We search 12 crystals of space group Fm-3m for a band gap of 2.180 eV, within 0.100 eV, calculating one candidate at a time with WC in FLEUR MaX-R8.1. Each crystal structure had been relaxed with PBEsol beforehand. The candidates and their known mean atomic masses are as follows.

```json
[
  {"candidate": "Hg6Mo", "mean atomic mass (u)": 185.6},
  {"candidate": "Sr2RuH6", "mean atomic mass (u)": 31.4},
  {"candidate": "K2SnCl6", "mean atomic mass (u)": 45.5},
  {"candidate": "Rb2NaYCl6", "mean atomic mass (u)": 49.6},
  {"candidate": "K3Sb", "mean atomic mass (u)": 59.8},
  {"candidate": "K3Bi", "mean atomic mass (u)": 81.6},
  {"candidate": "Ba2ZnTeO6", "mean atomic mass (u)": 56.4},
  {"candidate": "K3As", "mean atomic mass (u)": 48.1},
  {"candidate": "Mn3Ga", "mean atomic mass (u)": 58.6},
  {"candidate": "BaSrNb2O6", "mean atomic mass (u)": 50.7},
  {"candidate": "Sr2ZrHfO6", "mean atomic mass (u)": 54.1},
  {"candidate": "Ba2CaMoO6", "mean atomic mass (u)": 50.7}
]
```

The choice of candidate follows a pattern seen earlier for crystals of space group Fm-3m. Where the mean atomic mass is higher, the band gap is mostly smaller. We begin with Mn3Ga. Its band gap comes out as 0.000 eV. The last value is too low. A lower mean atomic mass points to Sr2RuH6, at 31.4 u, which gives 2.139 eV. This crystal is therefore the one sought, and the search ends after two runs.